The task is to pick, from 13 crystals that contain tellurium, a crystal whose maximum zone-centre phonon frequency without LO shift is 216 cm⁻¹, give or take 10 cm⁻¹. Each candidate is calculated in turn with r2SCAN, using VASP. The table below lists the volume per atom of each candidate, known from earlier calculations.

```
candidate	volume per atom (Å³)
MgBeCd2Te4 (P3m1)	31.7
CdTe (zinc blende)	35.3
Hg4TeSe2S (P3m1)	30.2
CdAg2GeTe4 (I-42m)	32.2
Ca2MgTe3 (P-3m1)	30.4
Hg2PbTe2S (P3m1)	35.2
Sn2PbTe3 (P-3m1)	33.2
CdAg2SnTe4 (I-42m)	33.9
Be2TeSe (I-42d)	19.9
Hg4Te3S (Pmm2)	33.0
Cd3Te2Se (P-3m1)	26.5
MgCdTeS (P3m1)	29.1
Mg2TeSe (P3m1)	29.8
```

Among crystals that contain tellurium, a larger volume per atom mostly goes together with a lower maximum zone-centre phonon frequency without LO shift, as earlier results show. This gives us a useful hint for choosing the next candidate. We start with MgBeCd2Te4, whose maximum zone-centre phonon frequency without LO shift comes out as 454 cm⁻¹. The result is above the target. Moving to a larger volume per atom leads to CdTe, whose volume per atom is 35.3 Å³. The calculation gives 137 cm⁻¹. A straight line through the last two results puts the target at a volume per atom of about 34.4 Å³. Of the candidates left, CdAg2SnTe4 comes nearest, with 33.9 Å³, and it gives 182 cm⁻¹. A linear estimate from the last two results suggests a volume per atom of about 32.8 Å³. Among the crystals still left, Hg4Te3S is nearest, at 33.0 Å³. Its result is 224 cm⁻¹. Because this result is within the tolerance, this crystal is the one we were looking for.